## Pressure needed to reach a target minimum direct gap in TiSnS4 (P3m1)

Using GLLB-SC in GPAW 26.7.0, we determine at which pressure the minimum direct gap of TiSnS4 (P3m1) comes to 1.23 eV, within 0.01 eV. All structures were first relaxed with PBE+D3(BJ). Only then were the listed properties calculated, with a different method. Keep in mind that runs exist only for 0, 0.5, 1, 1.5 and 2 GPa, so the answer must be one of these settings.

At 0 GPa, the starting point, the result is 1.30 eV. The search began at one boundary of the settings, where the value proved too high. Moving to the only side left, it tries 1 GPa and finds 1.15 eV.

From the last two runs, a linear estimate places the target at roughly 0.47 GPa. The next run is at 0.5 GPa, the closest available setting, and yields 1.22 eV. Since this lies within the tolerance, the search is finished.